Target: electron affinity of ZnO (rock salt) equal to 4.501 eV, within 0.006 eV. The thickness of a film with (110) faces needed is found from HSE06 calculations in VASP. The crystal structures had been relaxed beforehand with r2SCAN. Runs are possible only at the following settings: 6, 9, 12.1 and 15.1 Å.

The search begins at 9 Å, which gives 4.600 eV. The value is above the target. A second run at 6 Å is made to find the direction and gives 4.613 eV.

Wrong direction. A run on the other side, at 12.1 Å, gives 4.546 eV. The value moved toward the target without reaching it. At 15.1 Å, further along, 4.502 eV is obtained. This falls within the tolerance, so no further settings were tried.